Which of 15 cadmium-doped crystals has a substitution energy of 1.146 eV, within 0.100 eV? Calculations with r2SCAN in the unnamed plane-wave code answer this, one candidate at a time. Earlier calculations provide the distance to the site's neighbours for every candidate, as collected below.

| candidate | crystal structure | defect | mean distance to neighbours (Å) |
|---|---|---|---|
| Al3Ni | Cmmm | Cd-doped, cell of 32 atoms | 2.770 |
| GaAgSe2 | I-42d | Cd-doped, cell of 40 atoms | 2.622 |
| Ag3Pt | Cu3Au type | Cd-doped, cell of 32 atoms | 2.876 |
| MgCu2GeTe4 | I-42m | Cd-doped, cell of 32 atoms | 2.810 |
| Al4CuPt | R-3m | Cd-doped, cell of 24 atoms | 2.634 |
| SrAuSi3 | I4mm | Cd-doped, +0.75% biaxial strain in the (001) plane, cell of 45 atoms | 2.649 |
| ScAlIn2N4 | P2/m | Cd-doped, −1% biaxial strain in the (001) plane, cell of 32 atoms | 2.321 |
| TiV3Al2C2 | P3m1 | Cd-doped, cell of 32 atoms | 2.867 |
| In3Pd2 | P-3m1 | Cd-doped, cell of 30 atoms | 2.788 |
| NaLi4F5 | I4/mmm | Cd-doped, cell of 50 atoms | 2.367 |
| ZnAg2SiO4 | Pc | Cd-doped, cell of 32 atoms | 2.159 |
| Ti2InN | P6_3/mmc | Cd-doped, cell of 32 atoms | 3.028 |
| Ga2S3 | Cc | Cd-doped, cell of 30 atoms | 2.509 |
| MgInAg2F7 | Imma | Cd-doped, cell of 44 atoms | 2.236 |
| TiZnO3 | R-3 | Cd-doped, cell of 40 atoms | 2.254 |

Earlier results for cadmium-doped crystals show that those with a larger distance to the site's neighbours mostly have a lower substitution energy. This guides the choice among the candidates. The first candidate is Cd-doped Ti2InN, whose substitution energy comes out as 0.249 eV. The value is below the target, and the next candidate is therefore Cd-doped TiV3Al2C2, whose distance to the site's neighbours of 2.867 Å is smaller. Its result is 1.145 eV. That agrees with 1.146 eV within the tolerance, so this crystal is the one we were looking for.